At what thickness of a film with (11-20) faces does AlBPN (P3m1) reach a minimum direct gap of 2.41 eV, to within 0.02 eV? Calculations with HSE06@PBE in GPAW 26.7.0 answer this. The crystal structures were relaxed beforehand with r2SCAN. Only the settings 6.3, 7.9, 9.5 and 11.1 Å are available for runs.

Starting at 7.9 Å, the result is 2.50 eV. That is too high, and a single run does not show which way to go, so a second run is made at 9.5 Å. It gives 2.41 eV. That is within the tolerance, and the search is complete.